# Search for a target net spin moment per atom among crystals that contain nickel

Calculations with PBEsol in SIESTA were used to find which of 9 crystals that contain nickel has a net spin moment per atom of 0.5 μB, within 0.1 μB. We calculated one candidate at a time. Structural relaxation was carried out earlier with a separate method, r2SCAN.

The density of states near the Fermi level of each candidate is known from earlier calculations and is listed below.

\begin{tabular}{lrr}
\hline
candidate & structure & DOS within 0.2 eV of the Fermi level (states/eV per atom) \\
\hline
Fe9Ni & P-6m2 & 1.19 \\
Fe2CoNi3Pt2 & Pmmm & 0.66 \\
Fe2NiPt5 & I4/mmm & 1.00 \\
Al3CoNiPt & Amm2 & 0.57 \\
Sc2NiO4 & I4/mmm & 0.20 \\
Y2NiO4 & I4/mmm & 0.22 \\
Ga2NiO4 & I4/mmm & 0.29 \\
SrNi3O4 & P4/mmm & 0.63 \\
V2CoNi2Si4 & P3m1 & 0.58 \\
\hline
\end{tabular}

Among crystals that contain nickel, a higher density of states near the Fermi level mostly goes with a larger net spin moment per atom, according to earlier results. We use this to guide the search.

1. We started with V2CoNi2Si4, which gave 0.2 μB.
2. Since the value was below the target, we chose a crystal with a higher density of states near the Fermi level. The choice was Fe2CoNi3Pt2, at 0.66 states/eV per atom, which gave 1.3 μB.
3. The last result exceeded the target. We therefore moved to a lower density of states near the Fermi level and calculated SrNi3O4 (0.63 states/eV per atom), obtaining 0.3 μB.

After three runs, no candidate met the search criterion. The values obtained, together with the selection rule, place the density of states near the Fermi level of the sought crystal between 0.63 states/eV per atom and 0.66 states/eV per atom. No remaining untested crystal has a density of states near the Fermi level in that range. The nearest value, 0.3 μB, was obtained for SrNi3O4.